At which thickness of a film with (010) faces does the maximum atomic spin moment of TiTaO4 (Cmmm) reach 0.557 μB, within 0.008 μB? Calculations with PBE in Quantum ESPRESSO 7.5 can answer this. Runs were possible at a fixed set of settings only. These were 3.4, 6.8, 10.2 and 13.6 Å.

At 13.6 Å, the calculation gives 0.419 μB.
The search began at an extreme setting. The result came out too low. Only settings on one side can raise it, so 10.2 Å is next. The new value is 0.436 μB.
The change helped but fell short. A run further along, at 6.8 Å, gives 0.553 μB.
This is close enough to the target of 0.557 μB. The search stops after three runs.